The question here is which of 13 crystals of space group P1 that contain tellurium has a formation energy of -0.09 eV/atom, within 0.02 eV/atom, with the formation energy calculated for one candidate at a time at the PBEsol level in Quantum ESPRESSO.

The table below gives the mean atomic mass of each candidate, which is known beforehand.

| candidate | mean atomic mass (u) |
|---|---|
| GeSnSb2Te5 | 119 |
| ZnHg2PbTe4 | 148 |
| Sc2GeTe2Se2 | 82 |
| Pd4TeSeS6 | 69 |
| Zn4Cd6Te3SeS6 | 80 |
| Mg2Ag4Ge2Te7S | 97 |
| CdCu2GeTe4 | 103 |
| GeSnBi2Te5 | 139 |
| Cd12TeSeS10 | 78 |
| Zn2Cd3Hg5Te10 | 137 |
| Li2ZnGeTe2Se2 | 71 |
| Sn6TeSe3S4 | 86 |
| Ga2TeSe2 | 85 |

The choice of candidates was guided by earlier results for crystals of space group P1 that contain tellurium, in which a higher mean atomic mass is mostly accompanied by a higher formation energy.

Sn6TeSe3S4 is taken as the first candidate and yields -0.38 eV/atom. Since the target is undershot, the next candidate is GeSnSb2Te5, whose mean atomic mass is higher at 119 u, and it returns -0.10 eV/atom. The crystal thus satisfies the requirement, and the search concluded after two runs.